### Finding the biaxial strain in the (001) plane that gives Al2CdSe4 (I-4) a desired minimum direct gap

We want to find the biaxial strain in the (001) plane at which Al2CdSe4 (I-4) has a minimum direct gap of 2.863 eV, to within 0.007 eV, using HSE06@PBE calculations in GPAW. Before these calculations, all structures were relaxed with r2SCAN. Calculations are available only at the following settings: -0.8, 0, +0.8 and +1.6 %.

The first run, at 0 %, gives 2.965 eV. Being above the target, this result calls for a second run to find the trend. At +1.6 % we obtain 2.861 eV. This is within the tolerance, so the search ends here after two runs.